The task is to find, among 10 single layers, a crystal with an electron affinity of 5.4 eV, within 0.1 eV. Candidates are calculated one at a time with optB86b-vdW in VASP 6.6.1. Structural relaxation preceded these calculations and was carried out with PBE+D3(BJ).

The table lists the band gap of the candidates, as obtained in earlier calculations.

```
candidate  band gap (eV)
InS                  1.9
WSeS                 1.8
GaS                  2.5
WMo2S6               1.7
Bi2Te3               1.1
GaSe                 2.0
LaIO                 3.4
HfSe2                0.9
Zr2Se3S              0.4
MoSeS                1.7
```

Among single layers, those with a larger band gap have mostly had a smaller electron affinity in earlier results, and the search uses this as a guide.

1. The calculation for GaSe, chosen first, gives an electron affinity of 4.0 eV.
2. This is below the target, so the next candidate has a smaller band gap: Zr2Se3S, with a band gap of 0.4 eV. It gives 5.4 eV.

At 5.4 eV, the result for Zr2Se3S meets the target. In total, two runs were made.